We look for a crystal among 16 crystals of space group Pca2_1 whose lattice parameter c is 5.3636 Å, to within 0.0600 Å. Each candidate is calculated in turn, using MACE-MPA-0 in MACE 0.3.16. The table below lists the mean atomic mass of each candidate, which is already known.

\begin{tabular}{lr}
\hline
candidate & mean atomic mass (u) \\
\hline
ZnSnO3 & 46 \\
ZnAlNO & 31 \\
LiSnNO & 39 \\
HfO2 & 70 \\
LiSiNO & 16 \\
HfS2 & 81 \\
IrSbTe & 147 \\
ZrO2 & 41 \\
PdPtTe4 & 135 \\
ZrSe2 & 83 \\
TiNbO4 & 34 \\
CuSnO3 & 46 \\
CdSnO3 & 56 \\
GaAlN2 & 31 \\
HfSe2 & 112 \\
ZrS2 & 52 \\
\hline
\end{tabular}

Earlier results indicate a rule for crystals of space group Pca2_1. Those with a higher mean atomic mass mostly show a larger lattice parameter c. The search relies on this rule. Candidate one is HfSe2. Its calculated lattice parameter c is 6.4411 Å. The target is lower than this result. A candidate with a lower mean atomic mass is therefore chosen. CuSnO3, at 46 u, gives 5.3110 Å. This is the crystal that was looked for. No further candidates need to be checked.